Crystals that contain scandium: locating a crystal by its formation energy

Question: which of 9 crystals that contain scandium has a formation energy of −1.240 eV/atom, within 0.100 eV/atom? Formation energy was calculated one candidate at a time with PBE+rVV10L in VASP 6.6.1. The mean nearest-neighbour distance of each candidate is known from earlier calculations:

```
candidate   structure  mean nearest-neighbour distance (Å)
Sc3InN4         Pm-3m                               2.2794
KMgScN2         P-4m2                               2.3100
Sc2O3            R-3c                               2.0730
Sc2Ge2Se5       P-3m1                               2.7232
Sc4AlInN6        Cmmm                               2.1761
ScAlGa2N4       P-42m                               1.9530
YScInN3          P3m1                               2.3247
ScAlO3            R3c                               1.9228
ScGe2SbSe5       P3m1                               2.7483
```

Among crystals that contain scandium, a larger mean nearest-neighbour distance has mostly gone with a higher formation energy in earlier results, so the search uses that.

First candidate: Sc2Ge2Se5, with a formation energy of −1.013 eV/atom.

Too high. Moving to a smaller mean nearest-neighbour distance, I ran YScInN3 (mean nearest-neighbour distance 2.3247 Å) and got −1.174 eV/atom.

This crystal meets the target within the tolerance. Total: two runs.